**Search among crystals of space group Cm for a target transverse speed of sound**

We search 14 crystals of space group Cm for a transverse speed of sound of 2.0 km/s, within 0.1 km/s. Each candidate is calculated in turn with SevenNet-0 in SevenNet 0.13.0. Earlier calculations give the mean nearest-neighbour distance for each candidate. These values are listed below.

| candidate | mean nearest-neighbour distance (Å) |
|---|---|
| Si4Ge5Sn | 2.44 |
| Al6SbAsP4 | 2.40 |
| La2SiGeO7 | 1.82 |
| Mg3ScAl3In2O12 | 1.96 |
| Zr4Se3S5 | 2.61 |
| Al3Ga2P4N | 2.21 |
| AlGa2In3N6 | 2.02 |
| Nb3SbO10 | 1.92 |
| ZrHf4W3C8 | 2.24 |
| MgCd4Se2S3 | 2.71 |
| Cd7Te4Se2S | 2.71 |
| HfGeSn2O8 | 1.99 |
| Ta2VMoO8 | 1.93 |
| Si5Sn7 | 2.55 |

For crystals of space group Cm, a larger mean nearest-neighbour distance mostly goes with a lower transverse speed of sound. The choice of candidate follows this.

A first calculation on Ta2VMoO8 gives 2.4 km/s. To bring the value down, a crystal with a larger mean nearest-neighbour distance is chosen. This is Al3Ga2P4N (2.21 Å), which gives 3.3 km/s. Contrary to the rule of thumb, the result for Al3Ga2P4N moved away from the target. The mean nearest-neighbour distance is not the only factor here. We go on. To bring the value down, a crystal with a larger mean nearest-neighbour distance is chosen. This is MgCd4Se2S3 (2.71 Å), which gives 2.1 km/s. This is the crystal sought. The search ends after three runs.